Which of 11 crystals of three elements has a mean nearest-neighbour distance of 2.570 Å, within 0.020 Å? We calculate the mean nearest-neighbour distance one candidate at a time with PET-OMAD-S in UPET 0.3.1.

For every candidate, the mean atomic mass is known in advance. The table lists it.

| candidate | structure | mean atomic mass (u) |
|---|---|---|
| AlWN | P4/nmm | 75 |
| GaInN2 | I-42d | 53 |
| NbAlN2 | P3m1 | 37 |
| Cu6RhIr | P-6m2 | 85 |
| Si3Ge4Sn | P3m1 | 62 |
| HfWSi | Pnma | 130 |
| Sc7InN8 | P2/m | 34 |
| Ge2SiN4 | R3m | 33 |
| Ge4PbC3 | P3m1 | 67 |
| MgHg2S3 | I-4m2 | 87 |
| ScInN2 | Pmc2_1 | 47 |

The choice follows a trend from earlier results for crystals of three elements: where the mean atomic mass is higher, the mean nearest-neighbour distance is mostly larger. First we calculate Ge2SiN4 and obtain 1.866 Å. To bring the value up, we take HfWSi, a crystal with a higher mean atomic mass of 130 u. The result is 2.572 Å. This crystal is the one the search looks for, so it ends here.